# Searching crystals of four elements for a chosen maximum zone-centre phonon frequency without LO shift

Which of 12 crystals of four elements has a maximum zone-centre phonon frequency without LO shift of 285 cm⁻¹, within 20 cm⁻¹? The maximum zone-centre phonon frequency without LO shift is calculated with PET-OMat-S in UPET 0.3.1, one candidate at a time. Previous work has computed the bulk modulus for each candidate. The table collects these values.

| candidate | bulk modulus (GPa) |
|---|---|
| Hf2WMoN4 (P4mm) | 288.54 |
| CaMnBiAs (I4/mmm) | 43.85 |
| FeNi2SbO6 (R3) | 163.30 |
| AlCo2Ni2Si7 (Fmm2) | 142.03 |
| GaInBiAs (Pmm2) | 39.57 |
| IrRuSiGe (P2_1) | 145.74 |
| AlGaIn4Sb6 (Pm) | 37.85 |
| Ta2CrWN2 (P4mm) | 308.67 |
| Hf2TiCN2 (P3m1) | 238.86 |
| MgCdC2S6 (R-3) | 46.04 |
| Ta2W3CN4 (Amm2) | 352.07 |
| Sc2AlInN4 (P2/m) | 194.13 |

Among crystals of four elements, a higher bulk modulus usually goes with a higher maximum zone-centre phonon frequency without LO shift. The search uses this as a guide.

Starting with Hf2WMoN4, we get 590 cm⁻¹. The result is too high. The next pick is AlCo2Ni2Si7, with a lower bulk modulus of 142.03 GPa. It returns 392 cm⁻¹. The last two results define a straight line. It reaches the target at a bulk modulus of roughly 62.86 GPa. MgCdC2S6, at 46.04 GPa, is the nearest candidate left, and it gives 877 cm⁻¹. The guide misleads here. The result for MgCdC2S6 moved away from the target, showing that the bulk modulus is not everything. We keep going. With the value too high, AlGaIn4Sb6 comes next for its lower bulk modulus of 37.85 GPa, and it gives 282 cm⁻¹. This crystal matches 285 cm⁻¹ closely enough. The search is over.